## Strain along [001] under uniaxial stress required for a given volume per atom in BaLaGaO4 (I4mm)

Calculations with PBE in VASP locate the strain along [001] under uniaxial stress that brings the volume per atom of BaLaGaO4 (I4mm) to 14.849 Å³, within 0.020 Å³. The computed data cover only the settings -3, -1.5, 0, +1.5 and +3 %.

Initially, at -3 %, the value is 14.514 Å³. The value so far is too low. Since stretching a crystal usually gives it more volume, the next run uses -1.5 %, which gives 14.571 Å³.

Continuing in the same direction to +1.5 % gives 14.745 Å³. By a straight line through the two latest runs, the target lies at about +3.3 %, so +3 % is next, giving 14.858 Å³. As this lies within the tolerance, no further runs are needed. The search took four runs.

The runs are tabulated below in order of execution.

```
strain (%)  volume per atom (Å³)
-3                        14.514
-1.5                      14.571
1.5                       14.745
3                         14.858
```